The goal is a volume per atom of 26.44 Å³ for Mg3Cd3Sb4 (P-42m), with a tolerance of 0.20 Å³, and the setting we vary is the pressure. Each run is a PBE+D4 calculation in VASP. Runs exist for 0, 1.5, 3 and 6 GPa. Those are the only settings we can pick from.

We start at 0 GPa and get 29.48 Å³. The current value is too high. It is known that pressure lowers the volume per atom. Following that, the next setting is 1.5 GPa, with a result of 28.49 Å³. If we draw a straight line through the last two runs, it reaches the target at about 4.6 GPa. The nearest setting we can use is 6 GPa, and that gives 26.33 Å³. That meets the target of 26.44 Å³ within the tolerance. The search took three runs in total.